## A target minimum direct gap among films with (100) faces

Which of these 11 films with (100) faces has a minimum direct gap of 1.567 eV, give or take 0.100 eV? We go through them one by one, computing the minimum direct gap with PBEsol in VASP 6.6.1.

Earlier calculations provide the mean nearest-neighbour distance for all of the candidates, collected in this table:

```
candidate,crystal structure,film,mean nearest-neighbour distance (Å)
ZrSeO(100),P4/nmm,9.1 Å,2.3395
AlGa2Sb3(100),Imm2,4.3 Å,2.6095
BaTa2O6(100),Pbam,6.1 Å,1.9884
Cd2TeSe(100),Pmn2_1,8.9 Å,2.6407
BiSbSe3(100),Pnma,5.8 Å,2.6874
SiO2(100),I4_1/amd,5.3 Å,1.6890
Hg5TeSe4(100),I-4m2,6.6 Å,2.6349
Ca2Mg10Zn3O15(100),–,"13 Å, Ca at the surface",2.0513
Pb4TeSeS2(100),C2/m,7.0 Å,2.7657
SnO2(100),P4_2/mnm,9.5 Å,2.0389
Ga2InP3(100),I-4m2,5.9 Å,2.3878
```

So, going by earlier results for films with (100) faces, a larger mean nearest-neighbour distance mostly means a smaller minimum direct gap, and that is how the candidate is chosen.

The first candidate is BaTa2O6(100), with a minimum direct gap of 3.426 eV. The value lies above the target. A crystal with a larger mean nearest-neighbour distance should help, so AlGa2Sb3(100) (2.6095 Å) is next, giving 1.285 eV. Since that is too low, Ga2InP3(100), with a smaller mean nearest-neighbour distance of 2.3878 Å, is next. Result: 0.771 eV. The result for Ga2InP3(100) moved away from the target, against the rule of thumb, so the mean nearest-neighbour distance isn't the whole story. Still, the search goes on. We're below the target, so we pick Ca2Mg10Zn3O15(100), whose mean nearest-neighbour distance of 2.0513 Å is smaller. That gives 0.582 eV. Contrary to the rule of thumb, Ca2Mg10Zn3O15(100) ends up further from the target. Clearly more than the mean nearest-neighbour distance matters, but the search continues. Since that is too low, SnO2(100), with a smaller mean nearest-neighbour distance of 2.0389 Å, is next. Result: 1.561 eV. So the search stops here, since this crystal is the one we were after, found after five runs.